### Matching a target formation energy within crystals that contain zinc

Among 11 crystals that contain zinc, we look for a formation energy of -1.3709 eV/atom within 0.0700 eV/atom, running AM05 calculations in SIESTA for one candidate at a time. Earlier calculations provide the volume per atom of each candidate, listed below.

| candidate | structure | volume per atom (Å³) |
|---|---|---|
| ZnCd4Se3S2 | Imm2 | 26.007 |
| Zn2SeS | Ima2 | 20.875 |
| Mg2Zn3O5 | Imm2 | 11.990 |
| Zn3CdO4 | P-43m | 12.750 |
| Li3Zn2SbO6 | C2/m | 9.834 |
| Mg3ZnSi2O8 | R-3m | 9.590 |
| ZnPbTe2 | R3m | 36.907 |
| ZnCdTe2 | P6_3mc | 31.855 |
| Zn2SeS | F-43m | 20.881 |
| Zn2NCl | P3m1 | 16.078 |
| Lu2Zn17 | R-3m | 14.404 |

Among crystals that contain zinc, a larger volume per atom mostly goes with a higher formation energy, according to earlier results. The search uses this to pick candidates.

1. Our first calculation, for Li3Zn2SbO6, yields a formation energy of -1.7136 eV/atom.
2. To bring the value up, we take Lu2Zn17, a crystal with a larger volume per atom of 14.404 Å³. The result is -0.2432 eV/atom.
3. The linear estimate through the last two points is a volume per atom of 10.899 Å³. The nearest candidate still open is Mg2Zn3O5, with 11.990 Å³. The result is -1.9041 eV/atom.
4. By linear estimate from the last two results, the target lies near a volume per atom of 12.765 Å³. The closest remaining candidate, Zn3CdO4 at 12.750 Å³, gives -1.3998 eV/atom.

With this result the crystal matches -1.3709 eV/atom, and the search stops after four runs.